Among 16 crystals that contain carbon, one was sought with a bulk modulus of 69.5 GPa, within 5.0 GPa. The GFN1-xTB calculations, run in tblite, took one candidate at a time. Below are the candidates together with their volume per atom, as found in earlier calculations.

```
candidate   structure  volume per atom (Å³)
ZrSi3C4          Amm2                  12.5
Si4SnC5         I-4m2                  11.7
Ti4MoC5          R-3m                   9.9
Si3Ge2PbC6       P31m                  12.4
Si4GeSnC2        P3m1                  17.3
Si3Ge3PbC        P3m1                  21.6
Si3Ge3SnC          Cm                  20.3
NbSi3C4          P3m1                  11.9
Ge4Sn5C           R3m                  24.9
SiC             P-6m2                  11.7
Ti8C3N           C222                  12.6
V4C3             Cmmm                   9.7
Si5SnC6          P31m                  11.6
Si4GeC5          P3m1                  11.5
Si5PbC6          P31m                  12.1
Si5Ge4SnC2         Cm                  19.0
```

Earlier results for crystals that contain carbon showed that those with a larger volume per atom mostly had a lower bulk modulus, and this guided the choice. First came V4C3, and its bulk modulus turned out to be 173.1 GPa. That was too high, so the next candidate had a larger volume per atom: Si5Ge4SnC2, with 19.0 Å³. It gave 92.2 GPa. According to a linear estimate, the target corresponded to a volume per atom of about 21.6 Å³. The best match left was Si3Ge3PbC, at 21.6 Å³, giving 82.4 GPa. Too high, and the search moved to a larger volume per atom, choosing Ge4Sn5C (24.9 Å³), which gave 67.7 GPa. The match was close enough to 69.5 GPa, and the search among the crystals ended with this one.